The question is this. At which biaxial strain in the (001) plane does the density of Si4SnC5 (Imm2) reach 4.314 g/cm³, within 0.005 g/cm³? We answer it with calculations using PBEsol in ABINIT. Only a fixed set of settings can be run: -1, -0.5, 0, +0.5 and +1 %.

We start at 0 %. The result is 4.288 g/cm³. Here the result is too low. Since stretching a crystal usually lowers its density, we can tell where to look rather than guess. The next run uses −1 %, and it yields 4.343 g/cm³. The last two runs define a straight line. It meets the target at about −0.47 %, so we take the nearest setting, −0.5 %. The result is 4.315 g/cm³. This meets the target of 4.314 g/cm³ within the tolerance. The search took three runs.